Among 12 films that contain gallium, the one sought has a band gap of 2.358 eV, allowing 0.090 eV. Its band gap is obtained candidate by candidate with PBEsol in VASP 6.6.1. Each candidate's mean nearest-neighbour distance, taken from earlier calculations, is shown in the following table.

```
candidate,crystal structure,film,mean nearest-neighbour distance (Å)
Ga2In3Sb5(100),C2,5.0 Å,2.76
Li3Al2GaO6(100),C2/m,4.3 Å,1.79
GaAlN2(010),Pmc2_1,16.3 Å,1.88
AlGa2P3(100),C2,11.6 Å,2.34
GaBi(110),zinc blende,11.2 Å,2.73
ScAlGaN3(010),Imm2,8.7 Å,2.07
GaCuS2(11-20),P3m1,3.7 Å,2.19
Ga5As2P3(100),C2,8.7 Å,2.42
Al4Ga2Sb3P3(11-20),–,"9 Å, P at the surface",2.45
GaNiIrBi(100),Pmn2_1,3.9 Å,2.42
Al2GaP3(010),Imm2,17.4 Å,2.35
AlGaInAs3(11-20),P3m1,8.2 Å,2.47
```

In earlier results for films that contain gallium, crystals whose mean nearest-neighbour distance is larger mostly had a smaller band gap. The search follows this rule within the family.

Starting with AlGaInAs3(11-20) gives 1.043 eV.

With the result too low, ScAlGaN3(010) is chosen for its smaller mean nearest-neighbour distance of 2.07 Å. It returns 1.848 eV.

From a linear estimate the target lies near a mean nearest-neighbour distance of 1.82 Å. Among the candidates left, Li3Al2GaO6(100) at 1.79 Å is closest. It returns 2.301 eV.

That value meets the target of 2.358 eV, so this crystal is the one looked for.